**Data for ZrN (NiAs type): in-plane stress against biaxial strain in the (0001) plane**

Calculations with PBEsol in VASP 6.6.1 were used to determine the biaxial strain in the (0001) plane at which the in-plane stress of ZrN (NiAs type) reaches -9.504 GPa, within 2.000 GPa. No settings other than -3, -1.5, +1.5 and +3 % were considered in the calculations.

The value obtained in the first run, at +1.5 %, is 8.630 GPa.

The next run used -1.5 %, which gave -9.068 GPa. This setting was chosen on the side indicated by physics, since more stretching needs more tensile stress and the preceding value was too high.

The deviation from the target is within the tolerance. The search was therefore closed.